At which pressure does TiAl2PbO6 (P4/mmm) attain a density of 6.731 g/cm³, within 0.010 g/cm³? The question was addressed by a series of SevenNet-l3i5 calculations in SevenNet 0.13.0. Only the settings 0, 2.5, 5 and 10 GPa can be used for the runs.

The search was started at 0 GPa, where a value of 6.652 g/cm³ was obtained. It is known that pressure raises the density. Because the current value is too low, 5 GPa was chosen next, and it yielded 6.808 g/cm³. From a straight line through the last two points, the target is expected at approximately 2.5 GPa, so the nearest available setting, 2.5 GPa, was used next, giving 6.732 g/cm³. The target of 6.731 g/cm³ is thereby met within the tolerance, and the search was stopped.